The aim was a mean nearest-neighbour distance of 1.8772 Å for LaB6 (Pm-3m), within 0.0006 Å, by adjusting the thickness of a film with (110) faces. All runs were PBE calculations in VASP. I should mention that I'm limited to 5.9, 8.8, 11.8 and 14.7 Å, and runs at any other setting aren't possible.

To begin with I did a run at 8.8 Å and got 1.8706 Å. This falls short of the target. With only one point it is unclear in which direction to move, so the next run was at 5.9 Å, which gave 1.8769 Å. That falls within the tolerance, so no further runs were needed.